### Identifying a crystal with a set transverse speed of sound among crystals that contain indium

The aim is a transverse speed of sound of 1.855 km/s (within 0.050 km/s) among 12 crystals that contain indium. MACE-MPA-0+D3(BJ) calculations in MACE 0.3.16 treat one candidate at a time. From earlier calculations, the mean nearest-neighbour distance of every candidate is already known and is given in the following table.

```
candidate,structure,mean nearest-neighbour distance (Å)
ScAl2InSe6,Cm,2.4939
ScGa2InO6,Cm,1.9501
GaIn3As2P2,Amm2,2.5039
GaIn3Sb4,P-43m,2.7273
In4PN3,P-43m,2.2262
LaScIn2O6,P-3m1,2.1603
ScIn3O6,R3,2.1137
In2AsP,R3m,2.5798
Mg2Zn4Ga3InO12,Pm,1.9685
ScInO3,R-3,2.0892
AlGa3In2Sb2As4,Cm,2.5228
Al2Ga5InSb2P6,Pm,2.4009
```

Within crystals that contain indium, previous results link a larger mean nearest-neighbour distance mostly to a lower transverse speed of sound. The next candidate is chosen with this in mind.

Starting with ScIn3O6 yields 3.230 km/s.

A larger mean nearest-neighbour distance is needed, and GaIn3Sb4 (2.7273 Å) is calculated next, returning 1.824 km/s.

Matching the target of 1.855 km/s, this crystal is the one sought, found after two runs.